From a pool of 12 crystals that contain silicon, one candidate at a time is calculated with rigid-ion Morse in LAMMPS 22 Jul 2025, with the goal of finding a density of 3.45 g/cm³ to within 0.10 g/cm³.

Each candidate is listed below together with its mean atomic mass, which is known beforehand.

| candidate | structure | mean atomic mass (u) |
|---|---|---|
| ZrSiO4 | Cmmm | 30.55 |
| Si3SnO8 | R3m | 27.58 |
| ZrSiO4 | P4/mmm | 30.55 |
| Mg4ZrSiO8 | C2/m | 24.61 |
| Zr2TiSiO8 | I-4 | 32.20 |
| Mg5ZnSi2O10 | C2/m | 22.39 |
| TiSi3O8 | C2/m | 21.68 |
| SrLi2SiO4 | P3_121 | 24.20 |
| Ti3SiO8 | Immm | 24.97 |
| Si3GeO8 | P3 | 23.74 |
| SiGe3Sn4O16 | Pmm2 | 40.70 |
| MnSiO3 | R-3 | 26.20 |

For crystals that contain silicon, earlier data suggest that the density is mostly higher where the mean atomic mass is higher, which is used to direct the search.

1. For the first candidate, ZrSiO4 (Cmmm), the calculated density is 4.82 g/cm³.
2. The result is above the target, so SrLi2SiO4, with a lower mean atomic mass of 24.20 u, is calculated next and gives 3.45 g/cm³.

Agreement with 3.45 g/cm³ is achieved within the tolerance, identifying this crystal as the one sought.